Using PBE+D3(BJ) in VASP 6.6.1, we search 10 crystals of space group R3m that contain nitrogen for one with a density of states near the Fermi level of 0.06 states/eV per atom, allowing a deviation of 0.01 states/eV per atom. Candidates are calculated one at a time. The table below lists the mean atomic mass of each candidate, which is already known.

| candidate | mean atomic mass (u) |
|---|---|
| AlInSbN | 69.4 |
| Al2B3PN4 | 17.3 |
| Al2B2SbN3 | 29.9 |
| ZrTiTe2N | 81.7 |
| Al2B2PN3 | 18.6 |
| GaSbAsN | 70.1 |
| Ga2B3PN4 | 25.9 |
| AlCuNCl | 35.0 |
| Ga2B3AsN4 | 30.3 |
| AlAgNCl | 46.1 |

In earlier results for crystals of space group R3m that contain nitrogen, the mean atomic mass and the density of states near the Fermi level mostly rise together, so a higher mean atomic mass points to a higher density of states near the Fermi level. This guides the choice.

First, we calculate Al2B2SbN3. The result is 0.11 states/eV per atom. The value lies above the target. We therefore choose a crystal with a lower mean atomic mass, namely Ga2B3PN4 (25.9 u), which gives 0.15 states/eV per atom. The result for Ga2B3PN4 went the wrong way, despite the rule of thumb. The mean atomic mass alone does not settle the question, so we keep searching. Since the result is above the target, we look for a lower mean atomic mass. Al2B3PN4, at 17.3 u, gives 0.06 states/eV per atom. Since this is close enough to 0.06 states/eV per atom, we have found the crystal and stop here after three runs.